**Searching crystals that contain nickel for a target Debye temperature**

Here there are 11 crystals that contain nickel, and the goal is the one whose Debye temperature comes to 509.96 K, within 6.00 K. Each candidate is calculated separately with SevenNet-l3i5, using SevenNet. Each candidate's mean atomic mass is already available, as listed here:

| candidate | mean atomic mass (u) |
|---|---|
| Co3Ni (Imm2) | 59 |
| ZrTiNi2O6 (R3) | 35 |
| Fe2CoNi2 (P4/m) | 58 |
| Ni2Pd (CdI2 type) | 75 |
| Al3NiCu (P3m1) | 41 |
| Ni4Pd (C2/m) | 68 |
| Ti4Ni4Si3Ge (Pm) | 49 |
| Co3NiCu4 (Pm) | 61 |
| InNi3Sn2 (P6/mmm) | 88 |
| CoNi3 (Cu3Au type) | 59 |
| Ni7PdPtRu3 (Pmmm) | 85 |

So, going by earlier results for crystals that contain nickel, a higher mean atomic mass mostly means a lower Debye temperature, and that is how the candidate is chosen. The first calculation is for Ni2Pd, and the result is 367.27 K. The value is too low. The next choice is therefore ZrTiNi2O6, which has a lower mean atomic mass of 35 u, and its result is 507.70 K. So the search stops here, since this crystal is the one we were after, found after two runs.